The task is to find the biaxial strain in the (001) plane that puts the minimum direct gap of Sc2TaNbO8 (I-4) at 4.287 eV, with a tolerance of 0.010 eV. We calculate with r2SCAN, using the unnamed plane-wave code. The available settings are -3, -2, -1 and 0 %. There are no runs at any other setting.

At -3 %, the result is 4.394 eV.

Too high at an extreme setting means the search can only move one way. The next run uses -1 % and returns 4.294 eV. That is close enough to 4.287 eV, within the tolerance, so the search ends after two runs.